**Among crystals of three elements, a crystal with the right minimum direct gap**

One of 11 crystals of three elements is wanted with a minimum direct gap of 3.7 eV, within 0.1 eV. Candidates are calculated one at a time with MS2, using VASP. The geometry of each crystal came from an earlier relaxation with PBEsol, a method other than the one used for the values here. Each candidate comes with a known mean atomic mass, collected in the table below.

| candidate | structure | mean atomic mass (u) |
|---|---|---|
| Mg2Zn3O5 | R3m | 32.5 |
| HfPbO3 | cubic perovskite | 86.7 |
| InAlSb2 | P3m1 | 96.3 |
| In2Si2O7 | C2/m | 36.2 |
| In2SeS | Pmn2_1 | 85.2 |
| GaAlN2 | R-3m | 31.2 |
| Y2ScN3 | P-3m1 | 44.1 |
| Hf2SiN4 | Cc | 63.0 |
| AlGaO3 | R3c | 28.9 |
| HfSnO4 | P-4m2 | 60.2 |
| TaNb3N4 | Pmm2 | 64.5 |

The choice is guided by a trend seen in earlier results for crystals of three elements: those with a higher mean atomic mass mostly have a smaller minimum direct gap.

The calculation begins with InAlSb2 and returns 0.8 eV. That is too low, so the next candidate should have a lower mean atomic mass: Y2ScN3, with 44.1 u. It gives 0.8 eV. The result falls short, which calls for a crystal with a lower mean atomic mass. The choice falls on AlGaO3, at 28.9 u, and the calculation gives 4.3 eV. Following a straight line through the last two points leads to a mean atomic mass of about 31.5 u. The best match left is GaAlN2, with 31.2 u, and the calculation returns 3.2 eV. After four runs, the search ends without a match. Judging by the results gathered so far and the rule that steered the search, the crystal we are looking for should have its mean atomic mass somewhere between 28.9 u and 31.2 u, yet none of the candidates still untried falls in that window. The nearest result came from GaAlN2, at 3.2 eV.